For Al2GeSe (I-42d), a density of 3.621 g/cm³ is targeted, with a tolerance of 0.005 g/cm³. The biaxial strain in the (001) plane is varied, and each setting is calculated with PBEsol in GPAW. The available runs cover the settings -2.4, -1.6, -0.8 and 0 %. No other setting can be run.

A first calculation is made at 0 %. It yields 3.591 g/cm³. The value obtained so far was too low. It is known that stretching a crystal usually lowers its density. The next run therefore used -0.8 %, on the side this points to. It gave 3.621 g/cm³. With this result, the target of 3.621 g/cm³ is met within the tolerance. The search is complete.